At which strain along [111] under uniaxial stress does C (diamond) have a density of 3.594 g/cm³, within 0.008 g/cm³? The calculations below, done with PBEsol in the unnamed plane-wave code, answer this. The available settings for runs are -2.4, -1.2, 0, +1.2 and +2.4 %, and no others.

The first run, at 0 %, gives 3.555 g/cm³. The value so far is too low. Since stretching a crystal usually lowers its density, the next run was -2.4 %, which gave 3.632 g/cm³. Drawing a straight line through the last two results puts the target near -1.2 %. I ran the nearest setting, -1.2 %, and got 3.594 g/cm³. This meets the target of 3.594 g/cm³ within the tolerance, and the search stops after three runs.